### Finding the pressure that gives MnFeNi6 (P4/mmm) its target lattice parameter c

Task for MnFeNi6 (P4/mmm): tune the pressure until the lattice parameter c hits 14.20 Å, within 0.01 Å. All runs use MACE-MPA-0 in MACE 0.3.16. The only settings we can calculate are 0, 2, 4 and 8 GPa.

We begin with 4 GPa, which yields 14.16 Å. We know that pressure usually shortens the lattice parameters. With the value too low, the next setting is 2 GPa, and it returns 14.20 Å. Target reached: 2 GPa gives 14.20 Å. Total: two runs.